## Determination of the biaxial strain in the (001) plane that gave MnFeNi6 (Cmmm) the wanted density

Calculations with MACE-MPA-0 in MACE were run to find the biaxial strain in the (001) plane that brought the density of MnFeNi6 (Cmmm) to 8.39 g/cm³ within 0.02 g/cm³. The available runs covered -1.5, 0, +1.5 and +3 %, and nothing in between or beyond.

The starting point was 0 %. The result was 8.51 g/cm³. The last result was too high. The next setting, +3 %, was chosen on the side indicated by the fact that stretching a crystal usually lowers its density. It gave 8.30 g/cm³. The last two runs, joined by a straight line, indicated about +1.7 %. At +1.5 %, the closest available, the result was 8.39 g/cm³. That value lay within the tolerance, and the search was closed.